### Protocol: the share of Al replaced by Sn needed for a target maximum gap near the Fermi level of AlP (wurtzite)

I want to find the share of Al replaced by Sn at which AlP (wurtzite) has a maximum gap near the Fermi level of 1.010 eV, within 0.060 eV. For this, I run PBE calculations in ABINIT. All structures used here had first been relaxed with LDA. The protocol allows runs at 0, 5.56, 12.5 and 25 % and at no other settings.

My first calculation is at 12.5 %, with a result of 1.184 eV. This is too high. With only one run, I cannot tell which way to go, so I try 5.56 % next. It gives 1.542 eV.

The last step went the wrong way, so I go to 25 %, on the other side. It gives 0.897 eV. Between 12.5 % and 25 % there is no further setting to try, and the target of 1.010 eV falls between their results. Neither is within the tolerance. Closest: 25 %, giving 0.897 eV. Linear estimate for the target: about 20.1 %.